Which of 13 crystals that contain gallium had a maximum zone-centre phonon frequency without LO shift of 539.02 cm⁻¹, within 20.00 cm⁻¹? We calculated one candidate after another with SevenNet-l3i5 in SevenNet.

The mean atomic mass was already known for each candidate and is listed below.

```
candidate             mean atomic mass (u)
Y2Sc3GaN6 (P3m1)                     38.87
Ga2In3As5 (Imm2)                     85.85
ScGaO3 (C2/m)                        32.54
GaInCu2O5 (P6_3/mmc)                 43.51
MgGaHC (P4/mmm)                      26.76
Ga2In2SbAs3 (R3m)                    89.45
AlGa2InO6 (P-3m1)                    37.72
GaBiO3 (C2/m)                        65.34
YScGaN3 (P3m1)                       40.93
Al3GaSb2As2 (Pmm2)                   68.00
Mg2GaNi3 (R-3m)                      49.07
AlGa6As4P3 (R3m)                     59.85
AlGaIn3As5 (Cm)                      81.58
```

The choice was guided by earlier results for crystals that contain gallium: a higher mean atomic mass mostly went with a lower maximum zone-centre phonon frequency without LO shift.

The maximum zone-centre phonon frequency without LO shift of Mg2GaNi3, the first candidate, was 328.42 cm⁻¹. This was too low, so the next candidate had a lower mean atomic mass: MgGaHC, at 26.76 u. It gave 629.62 cm⁻¹. A linear estimate from the last two results gave a mean atomic mass of about 33.47 u. The closest remaining candidate was ScGaO3 (32.54 u), which gave 692.14 cm⁻¹. Against the rule, the result for ScGaO3 was further from the target. Factors other than the mean atomic mass played a part, and the search went on. To bring the value down, we picked GaInCu2O5, with a higher mean atomic mass of 43.51 u, and obtained 550.21 cm⁻¹. This crystal was the one sought, which ended the search.